We determine the strain along [001] under uniaxial stress at which the uniaxial stress of Ge2Sb2Te5 (Cm) reaches 0.8 GPa to within 0.2 GPa, using PET-MAD-S 1.6 calculations performed with UPET. In the present work, only the settings -3, -1.5, +1.5 and +3 % were accessible to calculation.

The first run, at -1.5 %, gives -0.9 GPa. The value obtained so far is too low. Since more stretching needs more tensile stress, the next run used +3 %, which gave 1.4 GPa. From a linear estimate through the last two points, the target is expected near +1.8 %. We therefore run at +1.5 %, the closest available setting, and obtain 0.7 GPa. The result agrees with the target of 0.8 GPa within the tolerance, which concludes the search.